Finding the biaxial strain in the (010) plane that gives ZrMo2O8 (C2/c) a wanted in-plane stress

Question: at what biaxial strain in the (010) plane is the in-plane stress of ZrMo2O8 (C2/c) equal to −2.1 GPa, within 0.4 GPa? Method: PBE calculations with GPAW 26.7.0. The choice is limited to -3, -1.5, +1.5 and +3 %, the only settings at which runs can be made.

Start with +1.5 %: the result is 2.5 GPa. The value is too high. Since more stretching needs more tensile stress, the next setting to try is −1.5 %, which gives −2.3 GPa. That is close enough to the target of −2.1 GPa, and we are done after two runs. An interpolation between the runs puts exactly −2.1 GPa at about −1.38 %.